Among 10 crystals of space group P-43m, we look for a minimum optical phonon frequency of 94.8 cm⁻¹, within 2.0 cm⁻¹. Calculations with r2SCAN in GPAW 26.7.0 test the candidates one after another.

Earlier calculations give the volume per atom of each candidate. The table lists them.

| candidate | volume per atom (Å³) |
|---|---|
| In4As3P | 27.64 |
| Si7Sn | 21.78 |
| Zn4TeSe3 | 23.98 |
| ZnHg3Te4 | 33.59 |
| AlIn3As4 | 26.84 |
| TaCu3Se4 | 22.92 |
| Ga3InAs4 | 24.20 |
| In4SbP3 | 27.80 |
| TaCu3Te4 | 26.50 |
| Si3Ge4Sn | 23.06 |

The choice is guided by earlier results. In crystals of space group P-43m, a larger volume per atom mostly comes with a lower minimum optical phonon frequency. The search begins with Ga3InAs4. It gives 66.5 cm⁻¹. This falls short. A smaller volume per atom should help, so Si7Sn is tried. Its volume per atom is 21.78 Å³, its result 106.0 cm⁻¹. Linear estimate: volume per atom near 22.47 Å³. Of the remaining crystals, TaCu3Se4 is closest (22.92 Å³). The calculation gives 70.2 cm⁻¹. Summary of the search: three runs in total, and no crystal found. Judging by the results and the guiding rule, the wanted volume per atom lies between 21.78 Å³ and 22.92 Å³. No untried candidate has a value in this interval. Nearest was Si7Sn, with 106.0 cm⁻¹.